The aim is to find the biaxial strain in the (0001) plane giving GeTe (R3m) a band gap of 0.59 eV, accurate to 0.01 eV. Each run is an LDA calculation in GPAW. For the structures, we used geometries relaxed with r2SCAN. Only the settings -0.75, 0, +0.75 and +1.5 % are available for runs.

Starting at +1.5 %, the result is 0.63 eV. With the first run at the end of the available range and its result too high, the search can only move one way. Next is 0 %, which gives 0.55 eV. On a straight line through the two most recent points, the target would be met at about +0.75 %. The closest available setting, +0.75 %, gives 0.59 eV. This meets the target of 0.59 eV within the tolerance, so no further runs are needed.

The runs mentioned on this page are tabulated below in the sequence they were done.

| strain (%) | band gap (eV) |
|---|---|
| 1.5 | 0.63 |
| 0 | 0.55 |
| 0.75 | 0.59 |